The thickness of a film with (001) faces at which Al2Ni (Immm) reaches the wanted density of states near the Fermi level

For Al2Ni (Immm), we want a density of states near the Fermi level of 0.525 states/eV per atom (within 0.010 states/eV per atom) and ask which thickness of a film with (001) faces gives it. Calculations with PBEsol in VASP were used to find out. Only the settings 4, 8, 12 and 16 Å were possible for the runs.

At 12 Å, the result is 0.495 states/eV per atom.

That falls short of the target. To find out which direction helps, we made a second run at 8 Å and got 0.521 states/eV per atom. We stopped here, since this result is within the tolerance. In total the search took two runs.